This memo tracks a search: for Ga2BiAs (P-4m2), what pressure brings the Fermi velocity to 10.56 ×10⁵ m/s within 0.01 ×10⁵ m/s? Each run uses r2SCAN in the unnamed plane-wave code. The settings available for runs are 0, 0.5, 1, 1.5 and 2 GPa, and only those.

At 0 GPa, the first result is 10.36 ×10⁵ m/s. Too low at the very first setting, which was already at the edge of the range. So the search can only continue on one side, and 0.5 GPa is the next stop. It returns 10.44 ×10⁵ m/s. Right direction, not enough distance. The next run is further on, at 1 GPa, and gives 10.52 ×10⁵ m/s. The last step went the right way but not far enough, so we go further, to 1.5 GPa. It gives 10.59 ×10⁵ m/s. This one does not converge on a setting. The target, 10.56 ×10⁵ m/s, lies between what 1 GPa and 1.5 GPa give, and both are outside the tolerance. 1.5 GPa comes closest with 10.59 ×10⁵ m/s. Linear interpolation suggests about 1.29 GPa would hit it.